Which of 11 crystals that contain carbon has a transverse speed of sound of 5.37 km/s, within 0.08 km/s? The transverse speed of sound is calculated with SevenNet-0 in SevenNet, one candidate at a time.

The table lists the mean atomic mass of each candidate, which is already known.

| candidate | mean atomic mass (u) |
|---|---|
| Hf4WC5 (R-3m) | 96 |
| In2CS (R3m) | 68 |
| TiNb2C3 (Immm) | 45 |
| ZrHf2CN (R3m) | 95 |
| Ta4NbC5 (R-3m) | 88 |
| RuW2MoC4 (Pmm2) | 77 |
| ZrHf4W3C8 (Cm) | 91 |
| Zr5C2N3 (C2/m) | 52 |
| Zr4TiC2N3 (I4/mmm) | 48 |
| NbMo2CN2 (P3m1) | 54 |
| Ti3Al3C5 (P6_3/mmc) | 26 |

The choice is guided by earlier results for crystals that contain carbon: those with a higher mean atomic mass mostly have a lower transverse speed of sound.

In2CS is the first candidate. Its transverse speed of sound is 2.28 km/s. Ti3Al3C5 follows, as its mean atomic mass of 26 u is lower and the last result was too low. The result is 5.42 km/s. This is within the tolerance of the target, so this crystal is the one sought.